Among 13 silicon-doped crystals, the one with a maximum gap near the Fermi level of 1.6 eV, within 0.1 eV, was sought. The maximum gap near the Fermi level was calculated for one candidate at a time with r2SCAN+rVV10 in the unnamed plane-wave code.

The following table gives the distance to the site's neighbours of the candidates, taken from earlier calculations.

```
candidate	crystal structure	defect	mean distance to neighbours (Å)
Al6Ge5	R-3c	Si-doped, cell of 66 atoms	2.568
AlGa3P4	P-43m	Si-doped, cell of 32 atoms	2.278
WSe2	P6_3/mmc	Si-doped, cell of 24 atoms	2.399
In2Ge2O7	Fd-3m	Si-doped, cell of 44 atoms	1.795
GaN	zinc blende	Si-doped, cell of 54 atoms	1.785
ZnCu2GeS4	I-42m	Si-doped, cell of 40 atoms	2.154
K2Al2Sb2O7	P-3m1	Si-doped, cell of 26 atoms	1.649
InS	Pnnm	Si-doped, cell of 32 atoms	2.430
Y2CN2O2	P6_3/mmc	Si-doped, cell of 42 atoms	1.572
LiNbO3	R3c	Si-doped, cell of 40 atoms	1.810
Al3Ga4As5P2	R3m	Si-doped, cell of 42 atoms	2.375
Ga4CdO7	C2/c	Si-doped, cell of 24 atoms	1.649
GaAlAs2	Cm	Si-doped, cell of 36 atoms	2.395
```

Earlier results for silicon-doped crystals show that those with a larger distance to the site's neighbours mostly have a smaller maximum gap near the Fermi level. This relation was used to guide the choice of candidates.

1. The first candidate is Si-doped AlGa3P4, whose maximum gap near the Fermi level was calculated as 1.8 eV.
2. A crystal with a larger distance to the site's neighbours was needed after this high value, and Si-doped GaAlAs2, at 2.395 Å, was calculated, giving 1.6 eV.

With this, the sought crystal was found after two runs in total.